Using GPAW with PBE, runs at several values of the pressure are made until the maximum zone-centre phonon frequency without LO shift of CaHfSO2 (P4/mmm) is within 4.0 cm⁻¹ of 650.7 cm⁻¹. Runs are available only at the following settings: 0, 3, 6 and 9 GPa.

Starting at 0 GPa, the calculation gives 567.3 cm⁻¹. A first run at the edge of the range gave too low a value. There is nothing further out to try, so the search moves inward to 3 GPa, which yields 598.1 cm⁻¹.

Drawing a straight line through the last two results puts the target near 8.1 GPa. The closest setting on offer is 9 GPa, and it gives 653.4 cm⁻¹. The result lies within the tolerance, and the search is finished.